The task was to set the strain along [100] under uniaxial stress so that TaVO5 (P2_1/m) had a transverse strain of -0.08 %, within 0.02 %. Calculations with PET-OMat-S in UPET answered it. We could run the calculations at -1, -0.5, +0.5 and +1 % and at no other settings.

The search began at +1 %, which gave -0.17 %. So far the result was too low. It is known that a crystal that is stretched in one direction usually shrinks across it. That pointed to +0.5 % as the next setting. The run gave -0.09 %. The target of -0.08 % was met at +0.5 %, with -0.09 %. That took two runs.